Finding the share of S replaced by Te that gives WMoSeS3 (single layer) a chosen lattice parameter a

For WMoSeS3 (single layer), we search for the share of S replaced by Te that brings the lattice parameter a to 3.468 Å, allowing a deviation of 0.010 Å. All runs use PBEsol in SIESTA 5.4.2. Only the following settings are available for runs: 0, 33.3, 66.7 and 100 %.

At 66.7 %, the starting point, the result is 3.373 Å. We are below the target and do not yet know in which direction the value rises, so a second run is made at 33.3 %. It yields 3.278 Å.

Since the value moved the wrong way, the next setting is 100 %, on the other side. The result is 3.467 Å. This result is close enough to the target of 3.468 Å, and we stop here after three runs.